# Selecting from crystals that contain tellurium by volume per atom

Calculations with TPSS in VASP, done for one candidate at a time, are used to find which of 14 crystals that contain tellurium has a volume per atom of 43.262 Å³, within 0.800 Å³. The mean atomic mass, already known, is listed for each candidate below.

| candidate | structure | mean atomic mass (u) |
|---|---|---|
| Mg2TeS | P4/mmm | 52 |
| HfTeF2 | P4/mmm | 86 |
| KLiTe | P4/nmm | 58 |
| CdHgTeSe | P3m1 | 130 |
| Cd2SnPb2Te5 | R3m | 140 |
| Al2TeSe | P4/mmm | 65 |
| PbTe | zinc blende | 167 |
| ZnPb3Te4 | P-43m | 150 |
| In2TeS2 | I4_1md | 84 |
| MgCdTeS | R3m | 74 |
| Zn3PbTe4 | P-43m | 114 |
| PdTe2 | CdI2 type | 121 |
| CdPbTe2 | R-3m | 144 |
| Ca3TeC | Pm-3m | 52 |

Earlier results for crystals that contain tellurium show that those with a higher mean atomic mass mostly also have a larger volume per atom. This guides the choice of candidates. First comes PdTe2, whose volume per atom comes out as 24.962 Å³. For PbTe, chosen for its higher mean atomic mass of 167 u after a result that was too low, the calculation gives 49.493 Å³. The last two results, joined by a straight line, point to a mean atomic mass of about 155 u. Taking ZnPb3Te4 (150 u), the closest remaining, gives 43.266 Å³. Since the result falls within the tolerance of the target, this crystal is the answer and the search ends.